For Ge2SiN4 (spinel), the biaxial strain in the (001) plane was sought at which the density equalled 5.96 g/cm³ to within 0.01 g/cm³. The runs used PBEsol in VASP. The workflow allowed runs at -2.25, -1.5, -0.75 and 0 % and at no other settings.

A first calculation was made at 0 %. The result was 5.79 g/cm³. At this point the result was too low. It is known that stretching a crystal usually lowers its density. The search therefore moved to -1.5 %, which gave 5.90 g/cm³.

A straight line through the last two runs reached the target at about -2.32 %. The nearest setting available was -2.25 %, which gave 5.96 g/cm³. With the result within the tolerance around the target of 5.96 g/cm³, the search was complete after three runs.